Which of 10 crystals of space group R3m that contain carbon has a density of 6.9 g/cm³, within 0.2 g/cm³? The density is calculated with PET-MAD-S 1.6 in UPET 0.3.1, one candidate at a time. The table lists the mean atomic mass of each candidate, which is already known:

```
candidate,mean atomic mass (u)
NbMoSiC,57.2
HfTaCN,96.4
Si5Sn3C6,40.6
TiMoSiC,46.0
VWCN,65.2
Si4PbC5,38.0
SiPbC2,64.8
TiTaCN,63.7
Hf2Nb2VC5,65.4
ZrTaCN,74.5
```

We rely on a trend seen in crystals of space group R3m that contain carbon. There, the density is mostly higher when the mean atomic mass is higher. The trend applies only to crystals of space group R3m that contain carbon.

1. TiMoSiC is calculated first and gives 5.9 g/cm³.
2. This is too low. The next candidate should have a higher mean atomic mass. NbMoSiC, at 57.2 u, gives 7.0 g/cm³.

Its result meets the target of 6.9 g/cm³. This crystal is the answer.